## Finding the biaxial strain in the (0001) plane at which SiGe (R-3m) has a desired in-plane stress

This study addressed the biaxial strain in the (0001) plane required for an in-plane stress of -2.0 GPa in SiGe (R-3m), within 0.2 GPa. The in-plane stress was calculated with PBEsol using VASP. Only the settings -1, -0.5, +0.5 and +1 % were available for the calculations.

At +0.5 %, the initial run resulted in 1.0 GPa.

Because more stretching needs more tensile stress and the last result was too high, the search proceeded to -1 %. This run gave -2.0 GPa. The target of -2.0 GPa was thus met within the tolerance, and no further runs were made.